This section asks which biaxial strain in the (001) plane gives Hf2CoNi3Si4 (C222) a volume per atom of 13.71 Å³, within 0.02 Å³. Each run is a PBE calculation in VASP 6.6.1. Runs are only possible at the following settings: -1.5, -0.75, 0, +0.75 and +1.5 %.

The search begins at 0 %, with a result of 13.59 Å³. So far the value is too low. Since stretching a crystal usually gives it more volume, the next run moves to the side that this points to, with +1.5 %, and gives 13.83 Å³. A linear estimate through the two most recent results points to about +0.75 %. At +0.75 %, the nearest setting available, we get 13.71 Å³. With the result inside the tolerance around the target of 13.71 Å³, the search is complete.

The following table brings together each of the runs described above, kept in their original order.

| strain (%) | volume per atom (Å³) |
|---|---|
| 0 | 13.59 |
| 1.5 | 13.83 |
| 0.75 | 13.71 |